The search concerned 10 crystals that contain strontium. A Young's modulus of 247 GPa, with a tolerance of 8 GPa, was to be found, and the candidates were calculated one at a time at the MACE-MPA-0 level with MACE.

For each candidate, the volume per atom was determined in earlier calculations. These values are listed in the following table.

| candidate | volume per atom (Å³) |
|---|---|
| Sr6GaN5 (P6_3/mcm) | 21.3 |
| Sr2HfTaO6 (C2/m) | 13.6 |
| SrC2 (I4/mmm) | 18.9 |
| BaSrHfTiO6 (P4_2/mmc) | 13.6 |
| Sr4AuPt3As4 (P6_3/mmc) | 24.3 |
| SrCd2SbP (P3m1) | 27.9 |
| SrHfO3 (P4/mbm) | 14.0 |
| Sr2TiOsS6 (I4/m) | 21.0 |
| BaSrAl4Ga4 (C2/m) | 22.1 |
| BaSrZrPbO6 (P4_2/mmc) | 15.6 |

Among crystals that contain strontium, a larger volume per atom has mostly been found together with a lower Young's modulus in earlier results. The choice of the next candidate is guided by this.

BaSrZrPbO6 was calculated first, yielding a Young's modulus of 174 GPa. Since the last result was too low, a candidate with a smaller volume per atom was taken. For BaSrHfTiO6 (13.6 Å³), 253 GPa was obtained. This crystal is therefore the one that was sought, and the search is ended.